At which biaxial strain in the (001) plane does the mean nearest-neighbour distance of Si2GeN4 (P2_1/m) come to 1.769 Å, within 0.001 Å? This is determined below with GFN1-xTB in tblite. The settings considered here are restricted to -2, -1, 0, +1 and +2 %.

The first run, at -2 %, yields 1.764 Å.

It is known that stretching a crystal usually moves its atoms apart. With the current value too low, the calculation was therefore repeated at -1 %, which yielded 1.769 Å.

The target is thus reached within the tolerance, and the search was completed after two runs.